## Minimum direct gap among crystals of three elements

Among 12 crystals of three elements, one with a minimum direct gap of 3.7 eV, within 0.1 eV, was sought. Candidates were calculated one after another with PBE+U, using GPAW. All crystals were taken in structures that had already been relaxed with PBE. The candidates are listed below with their known mean atomic mass.

| candidate | structure | mean atomic mass (u) |
|---|---|---|
| TaVSe5 | Pm | 90 |
| MgCd5O6 | Cm | 57 |
| MgGeO2 | P3m1 | 32 |
| Be3CdO4 | Amm2 | 25 |
| MgZnO2 | P-6m2 | 30 |
| CaBe3O4 | Amm2 | 16 |
| VInO4 | Cmmm | 38 |
| TaCuO3 | Cmcm | 58 |
| InCu7O4 | P2/m | 52 |
| CrFeO3 | R32 | 31 |
| BiVO4 | Cmmm | 54 |
| InCuO2 | P6_3/mmc | 53 |

The search was guided by a trend seen earlier for crystals of three elements: where the mean atomic mass was higher, the minimum direct gap was mostly smaller.

The search began with CrFeO3, which gave 2.7 eV. The value lay below the target, so CaBe3O4, with a lower mean atomic mass (16 u), followed. It gave 3.7 eV. This was the crystal sought, and the search ended after two runs.